For HfTi3O8 (C2/m), the share of Ti replaced by Zr is sought at which the formation energy equals -3.25 eV/atom to within 0.01 eV/atom. The runs are done with PBEsol in VASP. The available settings are limited to 0, 33.3, 66.7 and 100 %.

Starting at 33.3 % gives a value of -3.33 eV/atom. Too low, but the direction is not yet known, so the next run is at 66.7 %. It gives -3.42 eV/atom.

A linear estimate points to roughly 4 %, so the next run is at the nearest setting, 0 %. It gives -3.25 eV/atom. This meets the target of -3.25 eV/atom within the tolerance, and the search stops after three runs.

Below, each run appears in the order in which it was made.

<table>
<tr><th>share replaced (%)</th><th>formation energy (eV/atom)</th></tr>
<tr><td>33.3</td><td>-3.33</td></tr>
<tr><td>66.7</td><td>-3.42</td></tr>
<tr><td>0</td><td>-3.25</td></tr>
</table>